Which of 14 films that contain lithium has an ionisation energy of 7.829 eV, within 0.200 eV? Candidates are calculated one at a time with HSE06@PBE in GPAW. All structures used here had previously been relaxed with LDA.

The following table gives the band gap of every candidate. These values come from earlier calculations.

```
candidate,crystal structure,film,band gap (eV)
Li2NbBiO6(11-20),R-3,7.7 Å,2.654
LiNbO3(11-20),R3c,7.6 Å,4.645
Li3Sb(11-20),P6_3/mmc,11.4 Å,1.174
LiZnSb(11-20),P6_3mc,4.3 Å,1.387
LiBSe2(11-20),P3m1,5.3 Å,2.051
NaLiNb2O6(0001),–,"9 Å, Na at the surface",5.527
LiNb2HO6(0001),–,"9 Å, H at the surface",5.276
RbLiO(11-20),P6_3/mmc,3.4 Å,1.999
Li2ZrMoO6(11-20),R-3,7.6 Å,3.860
Li2LuCl5(100),I4/m,4.0 Å,3.596
Li2HfO3(100),C2/m,4.7 Å,5.933
LiAgS(100),Cmcm,4.5 Å,3.397
LiGaO2(11-20),R-3m,4.3 Å,3.732
LiSbSe2(010),Cm,8.4 Å,0.392
```

Earlier results for films that contain lithium show that those with a larger band gap mostly have a higher ionisation energy. This was used to guide the choice.

LiGaO2(11-20) is calculated first. Its ionisation energy is 6.755 eV. Since the value is too low, the next candidate should have a larger band gap. LiNbO3(11-20) (4.645 eV) is chosen and gives 8.280 eV. A straight line through the last two results puts the target at a band gap of about 4.375 eV. Of the candidates left, Li2ZrMoO6(11-20) comes nearest, with 3.860 eV, and it gives 7.896 eV. With this result the search is complete: this crystal is the one required.